The task is to find the strain along [1-100] under uniaxial stress that brings the transverse strain of Pd2Si (P-62m) to 0.83 % within 0.10 %. To this end, calculations were performed with r2SCAN in VASP 6.6.1. The available settings are limited to -2.4, -1.2, +1.2 and +2.4 %, and calculations at intermediate values are not possible.

The initial run was made at -1.2 % and produced 0.56 %. It is established that a crystal that is stretched in one direction usually shrinks across it. Given that the value so far is too low, the next setting to examine is -2.4 %, and its result is 1.15 %. The available settings do not permit a result within the tolerance. The results for -2.4 % and -1.2 %, which are adjacent, bracket the target of 0.83 % without either falling inside the tolerance. The setting -1.2 % comes nearest, with 0.56 %, and linear interpolation gives an estimate of about -1.7 % for the target.